Goal: the strain along [100] under uniaxial stress at which AlB2PN2 (I-4m2) has a band gap of 0.838 eV, within 0.020 eV. Calculations with LDA in VASP. Settings other than -3.6, -2.4, -1.2 and 0 % cannot be run.

Start at -2.4 %, giving 0.604 eV.

Too low, and the direction is not yet known, so a second run at -3.6 %: 0.448 eV.

The last step moved away from the target, so -1.2 %, on the other side, is tried. It gives 0.734 eV.

A straight line through the last two results points to about -0.3 %. 0 % is the nearest setting and gives 0.840 eV.

This is within tolerance, and the search ends after four runs.